Finding a crystal with a chosen ionisation energy among films that contain lead

Which of 14 films that contain lead has an ionisation energy of 5.34 eV, within 0.05 eV? The ionisation energy is calculated with PBEsol in VASP 6.6.1, one candidate at a time. We start from known values. The mean nearest-neighbour distance of each candidate has been calculated before, and the table shows the results.

```
candidate          crystal structure                   film  mean nearest-neighbour distance (Å)
SnPb4Te5(11-20)                 R-3m                  4.5 Å                                2.996
CdPb3Te4(100)                   C2/m                 21.9 Å                                3.047
SiGePbC(11-20)                  P3m1                  3.8 Å                                2.020
PbCO3(010)                         –  8 Å, O at the surface                                1.520
SnPb3Te2Se2(100)                C2/m                 21.6 Å                                3.001
PbSnS2(010)                     Amm2                  4.1 Å                                2.614
RuPbO4(100)                  P-42_1m                  4.7 Å                                1.876
Pb4TeSe2S(001)                  C2/m                 14.2 Å                                2.849
Cd2Pb3Se5(010)                  C2/m                 12.0 Å                                2.794
SnPb2Te2Se(10-10)              P-3m1                  7.7 Å                                2.932
Pb5Te2Se3(110)                  C2/m                  8.3 Å                                2.907
CaPbTe2(11-20)                  R-3m                  4.5 Å                                2.994
Pb2SeS(100)                   P4/nmm                  4.2 Å                                2.757
PbGeO3(001)                     C2/m                 20.1 Å                                1.947
```

Earlier calculations on films that contain lead show that the ionisation energy mostly decreases as the mean nearest-neighbour distance increases. This rule, which we apply only to films that contain lead, guides the choice. We start with SiGePbC(11-20). The calculation gives 4.76 eV. Since the value is too low, we look for a smaller mean nearest-neighbour distance. PbCO3(010), at 1.520 Å, gives 6.85 eV. From a straight line through the last two results we estimate a mean nearest-neighbour distance of 1.881 Å. The nearest candidate left is RuPbO4(100), with 1.876 Å, giving 5.43 eV. A straight line through the last two results puts the target at a mean nearest-neighbour distance of about 1.899 Å. Of the remaining crystals, PbGeO3(001) comes nearest (1.947 Å), and it gives 5.33 eV. The result fits the target of 5.34 eV, so this is the crystal we wanted. In all, the search took four runs.